Finding a crystal with a chosen band gap among crystals of space group P3m1

Question: which of 13 crystals of space group P3m1 has a band gap of 2.013 eV, within 0.050 eV? The band gap is calculated one candidate at a time with HSE06 in VASP. All geometries come from a prior relaxation with PBEsol. The table lists the mean atomic mass, known beforehand, for each candidate.

| candidate | mean atomic mass (u) |
|---|---|
| Cd2HgTe3 | 134.7 |
| Mg3TeSe2 | 59.7 |
| MgZnCd2O4 | 47.3 |
| Cd3SeS2 | 80.1 |
| LiCrPBr | 42.5 |
| Pb3TeSeS | 143.4 |
| Ga5InSbAs5 | 80.0 |
| ZnSiN2 | 30.4 |
| AlTlAsP | 84.3 |
| GaInSbP | 84.3 |
| MgHgO2 | 64.2 |
| Al2GaSb3 | 81.5 |
| Zn2Cd2Te2SeS | 90.2 |

Among crystals of space group P3m1, a higher mean atomic mass has mostly gone with a smaller band gap in earlier results. The search uses this to pick candidates.

Run 1, Pb3TeSeS: 0.821 eV. Too low. Ga5InSbAs5, whose mean atomic mass is 80.0 u, is lower in mean atomic mass and gives 0.436 eV. Ga5InSbAs5 went the wrong way despite its mean atomic mass, so the mean atomic mass alone does not decide. Continuing. To bring the value up, ZnSiN2 is chosen for its lower mean atomic mass (30.4 u). Result: 2.004 eV. This crystal is the one that was looked for, and the search ends.